Which of 8 crystals of space group C2 has a band gap of 2.5 eV, within 0.1 eV? The band gap is calculated for one candidate at a time with PBEsol in GPAW. The mean atomic mass of each candidate is already known:

```
candidate,mean atomic mass (u)
NaCuH2S2,25.4
AlGa3In2Sb2As4,84.1
Al2CdTe2Se2,82.8
CsRbPdBr3Cl3,74.5
Zn4Te2SeS,78.5
Al3InHg2Se8,87.8
ZnIn2Te2Se2,101.2
ZnGa2Se2S2,61.0
```

In earlier results for crystals of space group C2, those with a higher mean atomic mass mostly showed a smaller band gap. Candidates are chosen with this in mind.

The first candidate, AlGa3In2Sb2As4, gives a band gap of 0.0 eV. Too low, so the search turns to a lower mean atomic mass, choosing NaCuH2S2 (25.4 u), which gives 2.4 eV. The search ends here, as this crystal fulfils the requirement.